**Screening crystals of three elements for a wanted maximum zone-centre phonon frequency without LO shift**

Task: find which of 12 crystals of three elements has a maximum zone-centre phonon frequency without LO shift of 359.42 cm⁻¹ within 20.00 cm⁻¹, calculating the maximum zone-centre phonon frequency without LO shift with LDA in the unnamed code for one candidate at a time.

Each candidate's volume per atom, taken from earlier calculations, is listed below.

| candidate | volume per atom (Å³) |
|---|---|
| CaTiF6 (Fm-3m) | 16.6 |
| TaSiC2 (P6_3mc) | 11.9 |
| ZrHfO4 (P4/mmm) | 10.5 |
| InAu3Se2 (Pmmm) | 23.5 |
| ScTaO4 (Pc) | 10.4 |
| SiGe2Sn (P3m1) | 24.1 |
| ScInN2 (P3m1) | 14.1 |
| Mg4As2Se (P4/mmm) | 21.9 |
| WMoSi4 (Cmmm) | 13.1 |
| CaZn3O4 (C2/m) | 10.2 |
| ScPO4 (I-4) | 21.2 |
| YIr2Si2 (I4/mmm) | 15.8 |

Among crystals of three elements, a larger volume per atom has mostly gone with a lower maximum zone-centre phonon frequency without LO shift in earlier results, and the choice follows this. WMoSi4 comes first and yields 448.44 cm⁻¹. The result is too high. YIr2Si2, with the larger volume per atom of 15.8 Å³, follows and gives 506.11 cm⁻¹. The rule of thumb fails for YIr2Si2: its result is further from the target. Volume per atom does not settle it, so the search continues. To come down, the search turns to a larger volume per atom: ScPO4 (volume per atom 21.2 Å³) yields 1101.43 cm⁻¹. ScPO4 moves away from the target, so volume per atom is not the only factor. Continuing. To come down, the search turns to a larger volume per atom: SiGe2Sn (volume per atom 24.1 Å³) yields 355.45 cm⁻¹. This is the crystal sought. The search took four runs.